**Dependence of the lattice parameter a of CaZrAl2O6 (R32) on pressure**

For CaZrAl2O6 (R32), the pressure is sought that gives a lattice parameter a of 5.175 Å, with a tolerance of 0.002 Å. All runs use PBEsol in VASP 6.6.1. No setting other than 0, 1.5, 3 and 4.5 GPa can be used in the runs.

Run 1, at 3 GPa, gives 5.187 Å. At this stage the result is too high, and pressure usually shortens the lattice parameters. Setting 4.5 GPa is therefore run next. It gives 5.176 Å. This is within the tolerance, and the search ends.